At what share of Ga replaced by Al does the band gap of YGa2InO6 (R3) reach 3.226 eV, within 0.050 eV? We answer this with PBE calculations in CP2K. Prior to these calculations, the structures were relaxed with PBEsol. Runs are limited to 0, 25, 50, 75 and 100 %, and no intermediate settings are available.

At 100 %, the starting point, the result is 3.444 eV.

A value that is too high at the outermost setting leaves only one direction for the search. The next run therefore used 75 %, and the value obtained was 3.223 eV. This lies within the tolerance, and the search is complete after two runs in total.